Crystals that contain antimony: screening by elastic constant C44

This section searches 13 crystals that contain antimony for one whose elastic constant C44 is 24 GPa, within 2 GPa. Each candidate is calculated separately with LDA in SIESTA 5.4.2.

The candidates and their formation energies, taken from earlier calculations, are as follows.

| candidate | structure | formation energy (eV/atom) |
|---|---|---|
| Al2SbAs | R3m | -0.30 |
| Zn2SbBr | R3m | -0.15 |
| BiSbSe3 | R3m | -0.34 |
| Na6BiSb | P-6m2 | -0.46 |
| Na3Sb | P6_3/mmc | -0.48 |
| Hf4CoIr3Sb4 | P-43m | -0.83 |
| Ca2MgSbN | P4/mmm | -1.29 |
| In4Sb3P | P-43m | -0.09 |
| Al2GaSb2As | P3m1 | -0.22 |
| BiSbTe3 | R3m | -0.17 |
| GaInSb2 | P3m1 | -0.08 |
| GaInSb2 | P4/mmm | 0.04 |
| GeSb2O6 | P-31m | -1.43 |

In selecting candidates, use was made of the observation that crystals that contain antimony with a higher formation energy mostly have a lower elastic constant C44, according to earlier results.

The search begins with Al2GaSb2As, which gives 30 GPa. This result is too high, so a crystal with a higher formation energy is taken next: In4Sb3P, with -0.09 eV/atom. It gives 29 GPa. To lower the result, a candidate with a higher formation energy is selected: GaInSb2 (P4/mmm) (0.04 eV/atom), giving 8 GPa. A straight line through the last two results puts the target at a formation energy of about -0.06 eV/atom. Of the remaining candidates, GaInSb2 (P3m1) comes nearest, with -0.08 eV/atom, and gives 21 GPa. Within the set of candidates, the search produced no match. According to the results and the rule governing the search, a formation energy between -0.09 eV/atom and -0.08 eV/atom would be required. No untried candidate has a value in this interval. The result closest to it was 21 GPa, for GaInSb2 (P3m1).